Search for a target minimum direct gap among crystals that contain aluminium

The aim is to find, among 15 crystals that contain aluminium, one with a minimum direct gap of 1.37 eV to within 0.20 eV. Candidates are calculated one after another using PBE in Quantum ESPRESSO 7.5. Known values of the mean atomic mass for all candidates appear in the table below.

| candidate | structure | mean atomic mass (u) |
|---|---|---|
| Sc2AlGaIn2N6 | Cm | 42 |
| AlNO4 | P3_221 | 17 |
| Al3In5N8 | P3m1 | 48 |
| RbAlF4 | P4/mbm | 31 |
| Al5BN6 | P3m1 | 19 |
| AlInSbP | Pmm2 | 74 |
| AlGaBN3 | C222_1 | 25 |
| Al2CO | P-6m2 | 20 |
| Al12Sb3As8P | Cm | 55 |
| CaZrAl2O6 | P4/mmm | 28 |
| AlIn4P5 | Imm2 | 64 |
| Sc2AlGa2N5 | I4mm | 33 |
| AlGaO3 | R3c | 29 |
| Zn3AlGaO6 | R3m | 35 |
| Al2GaB2N5 | R3m | 22 |

For crystals that contain aluminium, earlier results indicate that the minimum direct gap is mostly smaller where the mean atomic mass is higher. This trend guides the choice. First in line is AlNO4. Its calculated minimum direct gap is 5.49 eV. Too high a result leads to Al12Sb3As8P, a candidate with a higher mean atomic mass (55 u). The calculation gives 1.35 eV. Since its value falls within the tolerance, this crystal is the one sought.